**Setting the density of ZrTiGe2 (Pmmn) by adjusting the pressure**

The question here is at which pressure the density of ZrTiGe2 (Pmmn) reaches 6.882 g/cm³, to within 0.020 g/cm³. We answer it with PBEsol calculations in GPAW. We can run calculations at 0, 3, 6 and 9 GPa and at no other settings.

A first calculation at 3 GPa yields 7.037 g/cm³.

As pressure raises the density, and the result so far is too high, 0 GPa is tried next. It yields 6.873 g/cm³. The result lies within the tolerance, which ends the search after two runs.